Finding the biaxial strain in the (10-10) plane that gives SiGe (P-6m2) the density we want

We run GPAW 26.7.0 with r2SCAN on SiGe (P-6m2) and change the biaxial strain in the (10-10) plane until the density lands on 3.96 g/cm³, within 0.01 g/cm³. We can only run calculations at -1.5, -1, -0.5 and 0 %, so those are the settings we have to work with.

At 0 %, our first calculation gives 3.90 g/cm³.

Right now we are too low. Here the physics helps: stretching a crystal usually lowers its density. That points us to -1 %, which gives 3.96 g/cm³. This one lands close enough to 3.96 g/cm³, inside the tolerance, and the search ends.